Calculations with PET-MAD-S 1.6, run in UPET, are used to find the share of Cd replaced by Zn at which Cd4TeSe2S (Pmm2) has a shear modulus of 19.8 GPa to within 0.6 GPa. Only the following settings can be calculated: 25, 50, 75 and 100 %.

The first run, at 75 %, gives 24.9 GPa. This lies above the target, and one point gives no direction. A second run at 25 % returns 18.1 GPa. The target lies between the results at 25 % and 75 %, so the next run is at 50 %, between them. It gives 21.2 GPa. No setting meets the target. 25 % and 50 % are neighbours, and 19.8 GPa lies between their results, but neither is within the tolerance. The closest is 50 %, at 21.2 GPa. A straight line between the two reaches 19.8 GPa at about 39 %.